Which of 9 crystals of the CdI2 type has a density of 18.94 g/cm³, within 0.40 g/cm³? We answer this one candidate at a time. Each calculation uses PBE in VASP.

For every candidate, the mean atomic mass is already known. It is listed below.

| candidate | mean atomic mass (u) |
|---|---|
| Cd2Te | 117.5 |
| Li2Cu | 25.8 |
| BAs2 | 53.6 |
| CaPt2 | 143.4 |
| CrF2 | 30.0 |
| SrW2 | 151.8 |
| RhIr2 | 162.5 |
| Cs2Au | 154.3 |
| BeTe2 | 88.1 |

Among crystals of the CdI2 type, a higher mean atomic mass mostly goes with a higher density. Earlier results show this. We use it to pick the next candidate. The first candidate is Cs2Au. Its density comes out as 3.55 g/cm³. Too low. The next candidate needs a higher mean atomic mass. We take RhIr2, at 162.5 u. The result is 18.77 g/cm³. This crystal is the one we were looking for. The search ends.